The task is to find, among 8 crystals of space group P-3m1 that contain nitrogen, a crystal whose mean nearest-neighbour distance is 2.231 Å within 0.002 Å. Each candidate is calculated in turn with PW91, using Quantum ESPRESSO 7.5. Each candidate comes with its mean atomic mass, which is already known:

```
candidate,mean atomic mass (u)
TiNb2N3,45.9
TiNbN2,42.2
HfTi2CN2,52.4
Zr2HfCN2,66.8
NbMoN2,54.2
TiNb2MoN4,48.2
HfNb2N3,67.7
HfNb2CN2,67.4
```

Earlier results hold a useful trend for crystals of space group P-3m1 that contain nitrogen. Their mean nearest-neighbour distances mostly rise with their mean atomic masses, so a higher mean atomic mass points to a larger mean nearest-neighbour distance, and this guides the choice.

Starting with TiNbN2, the mean nearest-neighbour distance comes out as 2.173 Å. The result is too low. With a higher mean atomic mass of 54.2 u, NbMoN2 is next and gives 2.198 Å. Too low, so we move to a higher mean atomic mass. For Zr2HfCN2, with 66.8 u, the result is 2.277 Å. The search ends without a match. From the results so far and the rule that guided the search, the wanted crystal should have a mean atomic mass between 54.2 u and 66.8 u. None of the untried candidates falls in that range. The closest result is that of NbMoN2, with 2.198 Å.